At what biaxial strain in the (0001) plane is the volume per atom of AcN (wurtzite) equal to 24.30 Å³, within 0.01 Å³? PBEsol calculations in VASP give the answer. The available settings are -0.75, 0, +0.75 and +1.5 %, and no others can be run.

At 0 % the result is 24.23 Å³. +1.5 % comes next, because stretching a crystal usually gives it more volume and the value so far is too low. It gives 24.30 Å³. This is within the tolerance of the target, so the search ends.